Which of 9 crystals that contain antimony reaches a minimum optical phonon frequency of 19.37 cm⁻¹, within 2.00 cm⁻¹? To answer this, I computed the minimum optical phonon frequency of one candidate at a time with MACE-MPA-0 in MACE. The bulk modulus of every candidate is known from earlier calculations and is given in the following table.

```
candidate      structure  bulk modulus (GPa)
AlIn2Sb2N           P3m1                51.2
Zr5Bi3Sb        P6_3/mcm                99.1
MgZnSn2Sb4           I-4                42.5
AlIn2Sb2P          I-4m2                51.5
Cu3SbS4            P-43m                63.9
Al2In5Sb7            R3m                42.4
In5B2Sb7             R3m                46.9
ScNiSb      half-Heusler               119.5
In2Au2SnSb         P-4m2                60.2
```

For crystals that contain antimony, previous results indicate that the minimum optical phonon frequency is mostly higher when the bulk modulus is higher. This guided my selection.

1. I began with Cu3SbS4 and found a minimum optical phonon frequency of 71.11 cm⁻¹.
2. Since the result is above the target, the next candidate was Al2In5Sb7, with a lower bulk modulus of 42.4 GPa. This gave 20.16 cm⁻¹.

This crystal is therefore the one I was looking for.